Screening crystals of two elements by minimum direct gap

We search 10 crystals of two elements for a minimum direct gap of 5.82 eV, within 0.20 eV. Each candidate is calculated in turn with G0W0@PBE in ABINIT. The crystal structures were relaxed beforehand with LDA.

The candidates and their known mean atomic mass are listed here.

| candidate | mean atomic mass (u) |
|---|---|
| CO2 (Fd-3m) | 14.67 |
| GeO2 (Fd-3m) | 34.88 |
| WO3 (ReO3 type) | 57.96 |
| MgTe (zinc blende) | 75.95 |
| MgH2 (rutile) | 8.77 |
| SrO (rock salt) | 51.81 |
| La2O3 (P-3m1) | 65.16 |
| Rb2Te (P6_3/mmc) | 99.51 |
| ZnO (wurtzite) | 40.69 |
| SiO2 (Fd-3m) | 20.03 |

Earlier data on crystals of two elements show a trend. A higher mean atomic mass mostly comes with a smaller minimum direct gap. A first calculation on ZnO gives 2.04 eV. The result falls short of the target. We move to MgH2, with a lower mean atomic mass of 8.77 u, and get 6.77 eV. Drawing a straight line through the last two results gives a mean atomic mass near 15.18 u. Next is CO2, with 14.67 u. It gives 6.47 eV. The linear estimate for the mean atomic mass is about 27.45 u. SiO2 comes closest among the remaining candidates, at 20.03 u. Result: 8.40 eV. The result for SiO2 moved away from the target, against the rule of thumb. The mean atomic mass is not all that counts. The search continues. To bring the value down, a crystal with a higher mean atomic mass is chosen. This is GeO2 (34.88 u), which gives 5.90 eV. That is within the tolerance, so this crystal is the one sought. The search took five runs.